### Search over strain along [110] under uniaxial stress for the volume per atom of SrRuO3 (I4/mcm)

For SrRuO3 (I4/mcm), the strain along [110] under uniaxial stress is sought at which the volume per atom equals 12.623 Å³ to within 0.009 Å³. The runs are done with PBE in VASP 6.6.1. The available settings are limited to 0, +1, +2 and +3 %.

At +2 %, the first result is 12.558 Å³. So far the value was too low. The next setting, +3 %, lies on the side indicated by the fact that stretching a crystal usually gives it more volume. Its result was 12.619 Å³. This lies within the tolerance of the target, so the search ends.